Task: among 13 crystals of space group R3 that contain selenium, find one with a lattice parameter a of 7.3417 Å, within 0.0200 Å. Each candidate is calculated separately with Stillinger-Weber in LAMMPS. For every candidate, the mean atomic mass is already available:

| candidate | mean atomic mass (u) |
|---|---|
| Zn5CdSe4S2 | 68.28 |
| Zn6TeSe5 | 76.23 |
| Zn6TeSeS4 | 60.59 |
| Zn3SeS2 | 56.54 |
| ZnCd5Se6 | 91.77 |
| Hg3SeS2 | 124.14 |
| Cd6TeSeS4 | 84.11 |
| ZnCd5Se4S2 | 83.95 |
| Zn3Se2S | 64.36 |
| Cd6Se5S | 91.78 |
| Cd3Se2S | 87.87 |
| Hg6Se5S | 135.87 |
| Cd6TeSe5 | 99.74 |

In earlier results for crystals of space group R3 that contain selenium, crystals with a higher mean atomic mass mostly show a larger lattice parameter a. That is the rule used here to select candidates.

Starting with Cd6TeSeS4, the result is 7.3190 Å. Since the result is too low, we pick a crystal with a higher mean atomic mass, namely Cd3Se2S (87.87 u), and get 7.3208 Å. That is too low, so the next candidate should have a higher mean atomic mass: ZnCd5Se6, with 91.77 u. It gives 7.3311 Å. So ZnCd5Se6 is the answer, with 7.3311 Å, found after three runs.